## Setting the lattice parameter a of FeCo9 (P-6m2) by varying the pressure

The lattice parameter a of FeCo9 (P-6m2) depends on the pressure. Runs with PBE in VASP 6.6.1 are used to find where it comes to 2.4781 Å, within 0.0010 Å. Runs can only be done at 0, 1.5, 3, 4.5 and 6 GPa. Nothing in between is available.

At 0 GPa, the first calculation yields 2.4895 Å. The value so far is too high. Since pressure usually shortens the lattice parameters, the next run moves to 3 GPa, which gives 2.4775 Å. This lies within the tolerance, and the search ends. Interpolation puts the setting for exactly 2.4781 Å at roughly 2.85 GPa.